Calculations with optB88-vdW in SIESTA 5.4.2 are used to find the biaxial strain in the (010) plane at which KPH2SO3 (Cm) has a minimum direct gap of 4.679 eV, to within 0.004 eV. The choice is limited to -0.5, 0, +0.5 and +1 %, because runs were possible only at these settings.

The first run, at 0 %, gives 4.652 eV. The value is too low. Since a single run does not show the direction, a second run follows at -0.5 %, giving 4.681 eV. The difference from the target is within the tolerance, and the search was complete after two runs. Exactly 4.679 eV would lie at about -0.466 %, based on interpolation between the runs.